Which of 11 crystals that contain molybdenum has a minimum direct gap of 1.179 eV, within 0.080 eV? The minimum direct gap is calculated for one candidate at a time, with mBJ in VASP. These calculations start from structures relaxed with a different method, r2SCAN. The mean atomic mass is known for all candidates. It is listed below.

```
candidate         mean atomic mass (u)
SrMoSe4 (I4_1/a)                  83.2
WMoO6 (P2_1)                      47.0
SrMoS4 (I4_1/a)                   52.0
W3MoO12 (Cm)                      52.5
MoN2 (P6_3/mmc)                   41.3
Nb2MoO8 (Cmm2)                    37.3
WMoO6 (Imma)                      47.0
MgZnMo2O8 (P2)                    34.1
V2MoO8 (Cmm2)                     29.6
Re2MoSe4 (P1)                    112.0
SrMoO4 (I4_1/a)                   41.3
```

For crystals that contain molybdenum, earlier results link the mean atomic mass and the minimum direct gap. A higher mean atomic mass mostly means a smaller minimum direct gap. The choice of candidates follows this rule. The first candidate is V2MoO8. Its minimum direct gap comes out at 2.129 eV. The result is above the target. The next choice is SrMoS4, with a higher mean atomic mass of 52.0 u. It gives 1.208 eV. The result is close enough to the target of 1.179 eV. This crystal is the answer, found after two runs.